Mean nearest-neighbour distance of LiPtSi (half-Heusler) as a function of biaxial strain in the (001) plane

The biaxial strain in the (001) plane at which the mean nearest-neighbour distance of LiPtSi (half-Heusler) comes to 2.4938 Å, within 0.0009 Å, is sought. Calculations were performed with MACE-MPA-0 in MACE. No settings other than 0, +1, +2 and +3 % were considered in the calculations.

The first run, at 0 %, gives 2.4762 Å. The next run used +1 %, which gave 2.4811 Å. This setting was chosen on the side indicated by physics, since stretching a crystal usually moves its atoms apart and the preceding value was too low. A straight line through the last two runs reaches the target at about +3.6 %. The nearest available setting is +3 %, which gives 2.4939 Å. This value lies within the tolerance, so the search was concluded after three runs.